### Biaxial strain in the (001) plane and the volume per atom of BAs (zinc blende)

The question addressed here is at which biaxial strain in the (001) plane the volume per atom of BAs (zinc blende) comes to 13.872 Å³ within 0.030 Å³. Calculations with PBEsol in Quantum ESPRESSO 7.5 provide the answer. Runs can be carried out at 0, +1, +2 and +3 %, and at no other setting.

A first calculation at 0 % yields 13.657 Å³.

It is known that stretching a crystal usually gives it more volume. As the result so far is too low, the search moves to +2 %, where the value is 14.058 Å³.

Following a straight line through the two latest results leads to about +1.1 %. The nearest setting, +1 %, produces 13.857 Å³.

This value lies within the tolerance of the target, so the search stops here.

The runs described above are listed below in the order in which they were performed.

```
strain (%)	volume per atom (Å³)
0	13.657
2	14.058
1	13.857
```